## Setting the volume per atom of Li3Sb (Fm-3m) by adjusting the share of Sb replaced by Bi

The task is to find the share of Sb replaced by Bi that brings the volume per atom of Li3Sb (Fm-3m) to 18.24 Å³ within 0.07 Å³. I use MACE-MPA-0 in MACE for each run. Only the following settings can be computed: 0, 25, 50, 75 and 100 %.

The first run, at 0 %, gives 17.64 Å³. Starting from the extreme setting gave a value that is too low, so I move inward to 50 %. The result is 18.28 Å³. With this I have met the target of 18.24 Å³ after two runs.